Using HSE06 in VASP, we compute the minimum direct gap of 8 crystals of space group P3m1 one by one until a candidate reaches 1.76 eV within 0.05 eV. All calculations use structures that we first relax with r2SCAN. The table below lists the mean atomic mass, which we know in advance for all candidates.

| candidate | mean atomic mass (u) |
|---|---|
| Si4GeC5 | 25 |
| AgGaS2 | 60 |
| Zn3Cd3Te5S | 100 |
| Ga2BP3 | 41 |
| Y2AlInN4 | 47 |
| In5BN6 | 56 |
| Zn3Hg3Te5Se | 126 |
| Si4GeSn | 51 |

The choice of candidates follows a trend seen in earlier results for crystals of space group P3m1. In these, a higher mean atomic mass usually comes with a smaller minimum direct gap.

The search begins with Si4GeC5, which yields 4.01 eV.

Since the result is too high, the next candidate has a higher mean atomic mass. Zn3Cd3Te5S (100 u) gives 1.30 eV.

A lower mean atomic mass should raise the result, so we calculate AgGaS2, with 60 u, and find 2.12 eV.

The search ends here without a match. Taken together with the rule that guides the search, the results so far place the wanted crystal at a mean atomic mass between 60 u and 100 u, yet none of the untried candidates lies in that range. The closest result is that of AgGaS2, with 2.12 eV.